I want to find, among 11 crystals of space group I4/mmm that contain silicon, one with a density of 9.00 g/cm³, within 0.30 g/cm³. I compute the candidates one after another with PBEsol in the unnamed code.

The mean atomic mass is already known for each candidate:

```
candidate,mean atomic mass (u)
Ni11Si4,50.53
VSi2,35.70
MoSi2,50.71
TaSi3,66.30
MgSi3,27.14
CoSi2,38.37
Fe2Si,46.59
SiO2,20.03
TaSi2,79.04
WSi2,80.00
Si,28.09
```

Among crystals of space group I4/mmm that contain silicon, a higher mean atomic mass has mostly gone with a higher density in earlier results. I let this guide my choice.

The first candidate is TaSi3, which gives 7.70 g/cm³. The last value is too low. I continue with TaSi2, whose mean atomic mass of 79.04 u is higher, and get 9.11 g/cm³. The result is close enough to 9.00 g/cm³, so this crystal is my answer.